Which of 9 crystals that contain scandium has a density of 7.240 g/cm³, within 0.100 g/cm³? We calculated the density one candidate at a time with PBE in VASP.

For each candidate the mean atomic mass was known beforehand, as the table shows.

```
candidate     structure  mean atomic mass (u)
ScIr2       cubic Laves                 143.1
Sc2AlBi3          P-6m2                 124.0
LuScAs2          P4/mmm                  92.4
YSc6AlN8           Pmm2                  31.1
Sc2AlIn3N6         P2/m                  45.4
Sc3Al2N5           R-3m                  25.9
Sc3HfN4           Pm-3m                  46.2
Y3Sc4N7             R3m                  38.9
YSc3Al2N6            C2                  30.1
```

Among crystals that contain scandium, a higher mean atomic mass has mostly gone with a higher density in earlier results, and this guides which candidate to try. We started with YSc6AlN8, which gives 4.447 g/cm³. As this falls short of the target, we moved to LuScAs2, a crystal with a higher mean atomic mass (92.4 u), which gives 6.980 g/cm³. This is too low, so we turned to a crystal with a higher mean atomic mass: Sc2AlBi3, whose mean atomic mass is 124.0 u, gives 7.381 g/cm³. Taken together, the results so far and the rule guiding the search place the wanted crystal at a mean atomic mass between 92.4 u and 124.0 u, but none of the remaining untried candidates falls in that range. The closest result was that of Sc2AlBi3, at 7.381 g/cm³, so the search ends here after three runs without a match.